The question is at which biaxial strain in the (0001) plane the density of LiNbO3 (R-3) comes to 4.355 g/cm³, within 0.020 g/cm³. The runs use PBE in SIESTA 5.4.2. Only the settings -2.4, -1.2, 0, +1.2 and +2.4 % can be computed.

The search starts at 0 %. The result is 4.277 g/cm³. Result so far: too low. From physics, stretching a crystal usually lowers its density. The search therefore continues with −2.4 %, which gives 4.449 g/cm³. From the last two runs, a straight line puts the target at about −1.1 %. At −1.2 %, the closest setting, the run gives 4.364 g/cm³. The result is close enough to the target. No further run is needed.